# A crystal with a target minimum direct gap among crystals of space group P-3m1

The target is a minimum direct gap of 2.3 eV, within 0.1 eV, among 12 crystals of space group P-3m1. Each candidate's minimum direct gap is calculated in turn with PBE in SIESTA. The geometries come from a prior relaxation with r2SCAN.

The table gives the known mean atomic mass of each candidate.

| candidate | mean atomic mass (u) |
|---|---|
| La2YAl3O9 | 39.44 |
| Na2PtC2 | 53.02 |
| YAl2BiO6 | 44.78 |
| La2LuAl3O9 | 45.18 |
| Mg2GeO4 | 26.46 |
| Rb2PdC2 | 60.28 |
| Zr3SnPb2O9 | 63.38 |
| BaSrCd4As4 | 97.43 |
| La2ScAl3O9 | 36.51 |
| BaCd2P2 | 84.82 |
| K2PtC2 | 59.46 |
| Ti3SnPb2O9 | 54.71 |

Earlier results for crystals of space group P-3m1 show that those with a higher mean atomic mass mostly have a smaller minimum direct gap. I used this to choose the candidates.

The search begins with Na2PtC2, whose minimum direct gap is 0.4 eV.

Since the value is too low, the next choice is Mg2GeO4, whose mean atomic mass is lower at 26.46 u. The result is 3.6 eV.

The last two results give a linear estimate of about 37.25 u for the mean atomic mass. Among the remaining candidates, La2ScAl3O9 is nearest at 36.51 u. It gives 2.3 eV.

This is the crystal in question. The search is finished after three runs.